## Solution: choosing the strain along [001] under uniaxial stress that gives Zn3P2 (P4_2/nmc) its wanted transverse strain

For Zn3P2 (P4_2/nmc), find the strain along [001] under uniaxial stress at which the transverse strain comes to 0.426 % within 0.070 %. Each run is a calculation with r2SCAN in VASP. Results can be obtained for -2.4, -1.2, +1.2 and +2.4 %, and for no other settings.

To begin, +1.2 % is tried, giving −0.352 %. The value so far is too low. Since a crystal that is stretched in one direction usually shrinks across it, the next setting is −2.4 %, which gives 0.789 %.

From the last two runs, a linear estimate gives about −1.3 %. Of the settings available, −1.2 % is nearest: 0.390 %. That result is close enough to the target of 0.426 %, and the search stops after three runs.

Below is a summary of all runs, kept in the order in which they were performed.

```
strain (%),transverse strain (%)
1.2,-0.352
-2.4,0.789
-1.2,0.390
```